A series of rVV10 calculations in the unnamed code was undertaken to establish the biaxial strain in the (0001) plane at which the maximum zone-centre phonon frequency without LO shift of Zr3SeS5 (R3) lies within 0.7 cm⁻¹ of 301.3 cm⁻¹. Calculations can be carried out only at the following settings: -1, -0.5, 0, +0.5 and +1 %.

The initial run was made at 0 % and produced 304.8 cm⁻¹.

The value exceeds the target, but from one run it cannot be told which way to go. A second calculation at +1 % was carried out for this reason and yielded 298.2 cm⁻¹.

On a straight-line estimate through the last two results, the target lies at about +0.53 %. The next run was therefore made at +0.5 %, the nearest possible setting, and gave 301.3 cm⁻¹.

This value agrees with the target of 301.3 cm⁻¹ within the tolerance, and the search ends here.